# Screening crystals of space group P-4m2 for a given band gap

The aim is to find which of 10 crystals of space group P-4m2 has a band gap of 1.1 eV, within 0.1 eV. The band gap is calculated for one candidate at a time with BLYP in SIESTA 5.4.2. Before the calculations, the structures were relaxed using PBEsol.

For all candidates the mean atomic mass is known in advance. The values are:

| candidate | mean atomic mass (u) |
|---|---|
| HfGeO4 | 52.5 |
| HfNbO4 | 55.9 |
| Cd2Co3Ni3N2 | 60.6 |
| HfTiO4 | 48.4 |
| LaTaO4 | 64.0 |
| GaAlP2 | 39.7 |
| Zr3HfO8 | 48.3 |
| GaAlAs2 | 61.6 |
| TaAlO4 | 45.3 |
| V2Cu3Ir3 | 108.6 |

Among crystals of space group P-4m2, a higher mean atomic mass has mostly gone together with a smaller band gap in earlier results, and the choice was made accordingly.

Cd2Co3Ni3N2 is calculated first. Its band gap is 0.0 eV. Because the result is too low, TaAlO4 is calculated next, as its mean atomic mass of 45.3 u is lower. It gives 3.0 eV. From the last two results, a linear estimate gives roughly 55.0 u for the mean atomic mass. The candidate left that comes nearest is HfNbO4 (55.9 u). It gives 0.0 eV. A straight line through the last two results puts the target at a mean atomic mass of about 52.0 u. Of the candidates left, HfGeO4 comes nearest, with 52.5 u, and it gives 1.0 eV. The result matches the target of 1.1 eV, so this is the crystal sought. The search took four runs.